## Determination of the strain along [0001] under uniaxial stress that yields a target mean nearest-neighbour distance in TiVCN (R3m)

Calculations with r2SCAN in VASP are used to find the strain along [0001] under uniaxial stress at which the mean nearest-neighbour distance of TiVCN (R3m) is 2.082 Å, within 0.001 Å. Within the present scheme, calculations are possible exclusively at -1.2, 0, +1.2 and +2.4 %.

The first run, at 0 %, gives 2.085 Å. The current value is too high. It is known that stretching a crystal usually moves its atoms apart. The search therefore moves to -1.2 %, which yields 2.082 Å. This value meets the target of 2.082 Å within the tolerance, and no further run is needed.